For In2Se2S (P3m1), we seek the pressure at which the lattice parameter a comes to 3.8680 Å within 0.0050 Å, using PBE+D3(BJ) calculations in VASP. Calculations are available only at 0, 1.5, 3 and 6 GPa, so the answer must be chosen from these settings.

At 0 GPa, the starting point, the result is 3.9149 Å. Because pressure usually shortens the lattice parameters, a value that is too high calls for a move to 1.5 GPa. That setting gives 3.8880 Å. A straight line through the last two runs reaches the target near 2.6 GPa. The nearest available setting, 3 GPa, gives 3.8663 Å. The result is within the tolerance, which ends the search after three runs.